At which pressure does CaHfAl2O6 (Imm2) reach a density of 6.129 g/cm³, within 0.020 g/cm³? We settle this with PET-OMat-S calculations done in UPET. The setup allows runs at 0, 4, 8 and 12 GPa only, and nothing in between.

At 0 GPa, the starting point, the result is 6.005 g/cm³. Our current value was too low. Physics helps here: pressure raises the density. That fixes the side of the next setting, 8 GPa, and the run there gave 6.267 g/cm³. A linear estimate from the two most recent runs gives about 3.8 GPa. The nearest available setting is 4 GPa, which yields 6.142 g/cm³. This lies close enough to the target value of 6.129 g/cm³, so no further runs are needed.

Here is the full list of runs described in this section, in the order in which they were carried out.

```
pressure (GPa)  density (g/cm³)
0                         6.005
8                         6.267
4                         6.142
```